## Setting the mean nearest-neighbour distance of Ga2CuPS2 (I-4m2) through the strain along [001] under uniaxial stress

Which strain along [001] under uniaxial stress brings the mean nearest-neighbour distance of Ga2CuPS2 (I-4m2) to 2.3118 Å? We accept anything within 0.0007 Å. To find out, we run PBEsol in the unnamed plane-wave code. Nothing between the listed points is computed. The available settings are 0, +1.5, +3 and +4.5 %.

Start with 0 %. The value comes out at 2.2970 Å. Right now we are too low. From physics, stretching a crystal usually moves its atoms apart. So the next run should use +3 %. That run gives 2.3060 Å.

The last two runs define a straight line. That line reaches the target around +4.9 %. So we go to +4.5 %, which gives 2.3113 Å. That is close enough to the target. The search took three runs.